At which strain along [0001] under uniaxial stress does the uniaxial stress of LaLuO3 (P3m1) reach -1.0 GPa, within 0.2 GPa? Calculations with SevenNet-l3i5+D3(BJ) in SevenNet answer this. We can run at -1.6, -0.8, +0.8 and +1.6 % and at no other setting.

At +1.6 %, the starting value is 1.8 GPa. Because more stretching needs more tensile stress, a result that is too high points to +0.8 %. That run gives 0.9 GPa. From a straight line through the last two runs, the estimate is -0.89 %. The run at -0.8 %, nearest to it, gives -0.9 GPa. That is within tolerance, so no further run is needed. The search took three runs.